Among 15 crystals of space group P3m1 that contain phosphorus, the search is for a crystal with a mean nearest-neighbour distance of 2.343 Å, within 0.020 Å, and the candidates are taken one by one and calculated with PBEsol using Quantum ESPRESSO 7.5. Each candidate's mean atomic mass is available beforehand and is given in the following table.

| candidate | mean atomic mass (u) |
|---|---|
| Al3PN2 | 23.32 |
| Cd2PI | 95.67 |
| Ga3As2P | 65.00 |
| Ga3PN2 | 44.69 |
| RhPbAsP | 104.00 |
| ScBP2 | 29.43 |
| Al2GaPN2 | 30.45 |
| B2SbP | 43.59 |
| In3PN2 | 67.24 |
| AlGa2P3 | 43.23 |
| AlGa4InP6 | 50.54 |
| MgGeP2 | 39.72 |
| Al2InSbP2 | 58.75 |
| Ga3BiSbP | 95.15 |
| Al5GaAs3P3 | 43.53 |

Earlier results for crystals of space group P3m1 that contain phosphorus show that those with a higher mean atomic mass mostly have a larger mean nearest-neighbour distance, and this trend guides the choice of candidates. For the first candidate, Ga3As2P, the result is 2.401 Å. The result is too high, so a candidate with a lower mean atomic mass is needed, and Al2InSbP2, at 58.75 u, gives 2.468 Å. This result for Al2InSbP2 departs from the expected trend and moves away from the target, a sign that other factors besides the mean atomic mass play a part. The search is therefore continued. With the value too high, the next choice is AlGa2P3, which has a lower mean atomic mass of 43.23 u and gives 2.356 Å. It follows that this is the crystal being looked for, found after three runs.